Crystals of space group Cm: a search by mean nearest-neighbour distance

The candidates are 9 crystals of space group Cm. The goal is a mean nearest-neighbour distance of 1.90 Å, within 0.02 Å. We calculate the mean nearest-neighbour distance of one candidate after another, with SevenNet-l3i5 in SevenNet.

Known values of the mean atomic mass for all candidates:

| candidate | mean atomic mass (u) |
|---|---|
| InPtRuSb | 133 |
| TaNbV2P4 | 62 |
| Ga2InAs3 | 80 |
| GaAlAs2 | 62 |
| AlGa4Sb2As3 | 77 |
| YGaIn2N4 | 56 |
| Si2GeC5 | 24 |
| MgZnCd4O6 | 53 |
| HfPbO3 | 87 |

Earlier results for crystals of space group Cm help here. In these, the mean nearest-neighbour distance is mostly larger when the mean atomic mass is higher. We begin with AlGa4Sb2As3 and get 2.53 Å. The result is above the target. We pick a crystal with a lower mean atomic mass. This is Si2GeC5, at 24 u. It gives 1.76 Å. The result is below the target. We pick a crystal with a higher mean atomic mass. This is MgZnCd4O6, at 53 u. It gives 2.07 Å. Step back over the results. The rule and the values so far bound the mean atomic mass from 24 u to 53 u. No untried candidate fits inside these bounds. Best value reached: 1.76 Å, for Si2GeC5. Runs made in total: three runs.